The question for this entry: at which biaxial strain in the (0001) plane does the effective electron mass of NaRhO2 (R-3m) reach 0.76 mₑ, within 0.01 mₑ? We answer it with PBEsol calculations in VASP. Calculations can be done at -3, -1.5, 0, +1.5 and +3 %, and at no other setting.

We start at +3 % and get 0.95 mₑ. The first run sat at one end of the available range and came out too high, so only settings on one side remain. The next run uses 0 % and gives 0.84 mₑ.

Drawing a straight line through the last two points puts the target near -2.2 %. So we go to -1.5 %, which gives 0.79 mₑ. A linear estimate from the last two runs points to about -2.4 %. We run at the closest available setting, -3 %, and get 0.75 mₑ. The result lies within the tolerance, and we stop the search at this point.